## Finding the biaxial strain in the (001) plane at which Si11Ge (P-4m2) reaches a target band gap

The task is to find the biaxial strain in the (001) plane at which Si11Ge (P-4m2) has a band gap of 0.356 eV, to within 0.030 eV. Calculations with PBE, performed in VASP, provide the answer. Each run must use one of the following settings: 0, +1.2, +2.4 and +3.6 %.

The first run, at +3.6 %, gives 0.000 eV. An extreme setting was tried first. Its result falls short of the target, which leaves settings on one side only. Next: +2.4 %, with 0.192 eV. According to a straight line through the last two points, the target lies at roughly +1.4 %. At +1.2 %, the nearest available setting, the value is 0.372 eV. The result falls within the tolerance, and the search stops after three runs.

A complete list of the runs, given in the order in which they were performed, appears in the table below.

| strain (%) | band gap (eV) |
|---|---|
| 3.6 | 0.000 |
| 2.4 | 0.192 |
| 1.2 | 0.372 |